This record covers a search among 13 crystals of four elements for a formation energy of -0.72 eV/atom within 0.10 eV/atom. The formation energy of each candidate was calculated individually, using PBEsol in SIESTA.

The volume per atom of each candidate was already known from earlier calculations and is listed below.

```
candidate	structure	volume per atom (Å³)
HfTi2WO8	Cm	12.7
Mg3Pt3SnSb	Pmm2	18.0
HfTiCo2Si2	P2_1/m	13.4
VSnPbC	P3m1	20.6
Sr2TaAlO6	P4/mmm	12.0
CaAg2SiO4	I-42m	13.2
Ga3InB4O12	R32	9.5
SnPbSeS	P4/mmm	26.7
Ta2Nb2CN3	Cmmm	10.7
VWCN	P2/m	9.4
TiNbAl4Cu2	P-4m2	14.8
CoCu2SnS4	C2	18.8
MgZn2Hg2S5	Imm2	22.5
```

Previous results for crystals of four elements had shown that a larger volume per atom was mostly accompanied by a higher formation energy, and the next pick was based on this. SnPbSeS was calculated first. Its formation energy came out at -0.55 eV/atom. Since the value exceeded the target, MgZn2Hg2S5 was chosen for its smaller volume per atom of 22.5 Å³. The result was -0.73 eV/atom. The requirement was met, and no further crystals were examined.